Finding the biaxial strain in the (001) plane at which In2CdO4 (spinel) reaches the wanted minimum direct gap

I search for the biaxial strain in the (001) plane that gives In2CdO4 (spinel) a minimum direct gap of 0.869 eV, within 0.010 eV. The runs use PBE in VASP 6.6.1. The available runs cover 0, +0.8, +1.6 and +2.4 %, with nothing in between.

I start at 0 % and get 0.955 eV.

The first run was made at an extreme of the available settings, and the value obtained was too high. Only the settings on one side therefore remain, and +1.6 % is taken next. It gives 0.887 eV.

The value moves toward the target without reaching it, so I go on to +2.4 % and get 0.839 eV.

Although 0.869 eV falls between the results for the neighbouring settings +1.6 % and +2.4 %, neither of them comes within the tolerance, so the search ends without a match. Of the two, +1.6 % comes closest with 0.887 eV, and interpolating linearly between them puts the target near +1.90 %.